At which pressure does the density of states near the Fermi level of Li2Br3 (R-3c) reach 0.960 states/eV per atom, within 0.009 states/eV per atom? Calculations with LDA in VASP 6.6.1 answer this. All calculations start from structures relaxed with PBEsol. Results can be obtained at 0, 2, 4, 6 and 8 GPa only.

The search begins at 6 GPa, which gives 0.878 states/eV per atom. The result is too low, and one run cannot show the direction. So the next run is at 8 GPa, which gives 0.858 states/eV per atom. The linear estimate from the last two runs is about -2.2 GPa. The next run uses the nearest available setting, 0 GPa, and gives 1.040 states/eV per atom. A straight line through the last two runs reaches the target near 3.5 GPa. The nearest available setting is 4 GPa, which gives 0.913 states/eV per atom. By a straight line through the last two results, the target lies at about 2.5 GPa. The nearest setting available is 2 GPa. There the result is 0.964 states/eV per atom. The target is met at 2 GPa, with 0.964 states/eV per atom. That took five runs.